Lattice parameter c of CoNi4Si10 (I4/m) as a function of pressure

For CoNi4Si10 (I4/m), the pressure is sought at which the lattice parameter c equals 5.2833 Å to within 0.0060 Å. The runs are done with PBEsol in GPAW. Runs are available only at 0, 2.5, 5 and 10 GPa.

At 2.5 GPa, the first result is 5.3710 Å. So far the value was too high. The next setting, 5 GPa, lies on the side indicated by the fact that pressure usually shortens the lattice parameters. Its result was 5.3399 Å. A linear estimate from the last two results puts the target near 9.5 GPa. The closest setting is 10 GPa, which gives 5.2841 Å. This lies within the tolerance of the target, so the search ends.